Task: find the pressure that gave ZrPbSeO2 (P4/mmm) a lattice parameter c of 5.295 Å, to within 0.010 Å. The calculations were done with PBEsol in Quantum ESPRESSO. Calculations were limited to the settings 0, 2.5, 5, 7.5 and 10 GPa.

The search started with a run at 0 GPa, which gave 5.425 Å.
The result so far was too high. Since pressure usually shortens the lattice parameters, the next run used 5 GPa, which gave 5.295 Å.
This fell within the tolerance, so the search was complete after two runs.